## Search for a given mean nearest-neighbour distance among crystals that contain selenium

To find which of 10 crystals that contain selenium came to a mean nearest-neighbour distance of 2.47 Å, within 0.02 Å, candidates were calculated singly in GPAW with PBEsol. The following table gives the known mean atomic mass of each candidate.

| candidate | mean atomic mass (u) |
|---|---|
| MgCdSe2 (P-4m2) | 74 |
| RbIn3Se2 (P6/mmm) | 98 |
| Sn6SeS5 (P2/m) | 79 |
| Ge5TeSe4 (C2/m) | 81 |
| LiAsSe2 (Cc) | 60 |
| PtSe (NiAs type) | 137 |
| HgSe (wurtzite) | 140 |
| Na3BiSe4 (I-43m) | 74 |
| Be3HgSe2S2 (Pmm2) | 56 |
| MgGeSe3 (R3c) | 67 |

The choice of candidates followed earlier results for crystals that contain selenium, in which a higher mean atomic mass mostly came with a larger mean nearest-neighbour distance.

The search began with MgGeSe3, which gave 2.50 Å.

The value lay above the target, so LiAsSe2, with a lower mean atomic mass (60 u), followed. It gave 2.47 Å.

With this result the crystal sought was found, and no further candidates were calculated.